**Selecting among crystals of space group P3m1 by their maximum zone-centre phonon frequency without LO shift**

We searched 11 crystals of space group P3m1 for a maximum zone-centre phonon frequency without LO shift of 280 cm⁻¹ (within 20 cm⁻¹). The maximum zone-centre phonon frequency without LO shift of each candidate was computed in turn with PBEsol in VASP.

For reference, the table below lists the volume per atom of each candidate, taken from earlier calculations.

```json
[
  {"candidate": "Al2InBi3", "volume per atom (Å³)": 33.947},
  {"candidate": "AlIn3As3P", "volume per atom (Å³)": 26.106},
  {"candidate": "Zn2CdHgSe4", "volume per atom (Å³)": 25.423},
  {"candidate": "Ta2NbCN2", "volume per atom (Å³)": 10.846},
  {"candidate": "TaMo2CN2", "volume per atom (Å³)": 10.286},
  {"candidate": "Al3Ga2InSb6", "volume per atom (Å³)": 29.934},
  {"candidate": "MnCdS2", "volume per atom (Å³)": 22.946},
  {"candidate": "In2CS", "volume per atom (Å³)": 20.594},
  {"candidate": "MgCd2Se3", "volume per atom (Å³)": 27.529},
  {"candidate": "WMoSiB", "volume per atom (Å³)": 12.820},
  {"candidate": "CdPbTe2", "volume per atom (Å³)": 39.485}
]
```

Earlier results for crystals of space group P3m1 show that those with a larger volume per atom mostly have a lower maximum zone-centre phonon frequency without LO shift, and we use this to guide the choice among them.

For Ta2NbCN2, the first candidate, we obtain 682 cm⁻¹. Being above the target, this calls for a candidate with a larger volume per atom. Al3Ga2InSb6, at 29.934 Å³, gives 318 cm⁻¹. The last two results, joined by a straight line, suggest a volume per atom of about 31.927 Å³. Among the remaining crystals, Al2InBi3 with 33.947 Å³ is closest. Its result is 284 cm⁻¹. This is within the tolerance of the target value, so this crystal is the one we were looking for, found after three runs.